## The biaxial strain in the (100) plane that brings Mo4As3P (C2) to the wanted mean nearest-neighbour distance

I search for the biaxial strain in the (100) plane that gives Mo4As3P (C2) a mean nearest-neighbour distance of 2.4775 Å, within 0.0001 Å. The runs use LDA in Quantum ESPRESSO. I can run the calculations at -1, -0.5, 0, +0.5 and +1 % and at no other settings.

Starting at 0 %, I get a value of 2.4742 Å.

The value so far is too low. Since stretching a crystal usually moves its atoms apart, I move to +0.5 %, which gives 2.4772 Å.

That is the right direction, but not yet far enough. At +1 %, further on, I get 2.4775 Å.

That result is close enough to 2.4775 Å, and the search ends after three runs.